Adjusting the biaxial strain in the (10-10) plane until AlInCu2O4 (P-3m1) has the required band gap

Goal: find the biaxial strain in the (10-10) plane at which AlInCu2O4 (P-3m1) has a band gap of 0.49 eV (±0.02 eV). All runs used PBEsol in the unnamed code. Runs are only available at -2, -1, 0, +1 and +2 %.

First run at 0 %, result 0.68 eV. That is too high, and one run doesn't tell which way to go, so I tried −2 %: 0.83 eV.

A linear estimate from the last two runs points to about +2.5 %, so I ran the nearest setting, +2 %: 0.48 eV. That is close enough, so the search stops after three runs.